The aim is to find the pressure at which the minimum optical phonon frequency of BP (wurtzite) equals 207.66 cm⁻¹ to within 0.40 cm⁻¹. Calculations were performed with PBEsol in Quantum ESPRESSO 7.5. The computed settings are restricted to 0, 4, 8 and 16 GPa.

The initial calculation at 16 GPa yields 201.59 cm⁻¹. An end setting was used first and its value is too low. Only one side is left to search, and 4 GPa comes next, with 207.82 cm⁻¹. This value lies within the tolerance of the target, and the search stops here. Interpolation between the runs places exactly 207.66 cm⁻¹ at about 4.31 GPa.